A crystal with the target minimum direct gap among crystals that contain aluminium

I looked for a crystal among 12 crystals that contain aluminium with a minimum direct gap of 6.0 eV, within 0.1 eV, calculating the minimum direct gap for one candidate at a time with PBE+D3 in SIESTA 5.4.2. From earlier calculations, I have the following values of volume per atom for the candidates.

| candidate | volume per atom (Å³) |
|---|---|
| Al7InP8 (R3m) | 21.4 |
| Al3SbAsP (Imm2) | 24.5 |
| AlGa3P4 (P3m1) | 20.9 |
| AlGa2InP4 (P3m1) | 22.1 |
| AlGaInP3 (Cm) | 22.6 |
| LaAlO3 (R-3c) | 11.0 |
| AlHO2 (Pmn2_1) | 7.1 |
| Al2GaInP4 (R3m) | 22.1 |
| AlInP2 (R3m) | 23.4 |
| Ga3AlAs4 (P3m1) | 23.7 |
| Al2SbAs (P3m1) | 26.7 |
| AlGa4Sb5 (I-4) | 29.8 |

I picked the next candidate using a trend seen in earlier results for crystals that contain aluminium, where those with a larger volume per atom mostly have a smaller minimum direct gap.

The minimum direct gap of AlGa3P4, the first candidate, is 1.5 eV. The value is below the target. Moving to a smaller volume per atom, I calculated AlHO2, whose volume per atom is 7.1 Å³, and found 6.0 eV. With this result, the crystal meets the target value 6.0 eV, and no further candidates were needed.